I searched 10 crystals that contain silicon for one with a formation energy of -0.441 eV/atom, allowing 0.010 eV/atom either way. The formation energy of each candidate came from a separate PBEsol calculation in SIESTA 5.4.2. Previous calculations provide the mean nearest-neighbour distance of all candidates, as follows:

| candidate | structure | mean nearest-neighbour distance (Å) |
|---|---|---|
| SiSn | wurtzite | 2.60 |
| GaAgSiSe4 | I-4 | 2.38 |
| CaLa2SiO6 | R-3 | 1.98 |
| NbNi2PtSi4 | Pm | 2.33 |
| TaNbSi2 | Pmm2 | 2.64 |
| BaScSiH | P-6m2 | 2.49 |
| HfTiW2Si4 | Pmm2 | 2.59 |
| Pt6Si2Ge | Fmmm | 2.48 |
| Hf2CoPd2Si4 | Imm2 | 2.42 |
| TiNi3Si3Ge | Pm | 2.36 |

Earlier results for crystals that contain silicon show that those with a larger mean nearest-neighbour distance mostly have a higher formation energy. That gives a sensible way to choose which candidate to try.

Starting with TiNi3Si3Ge, the calculated formation energy is -0.399 eV/atom. The value is too high. Going to a smaller mean nearest-neighbour distance leads to NbNi2PtSi4 at 2.33 Å, which gives -0.442 eV/atom. That is close enough to -0.441 eV/atom, so the search stops with this crystal.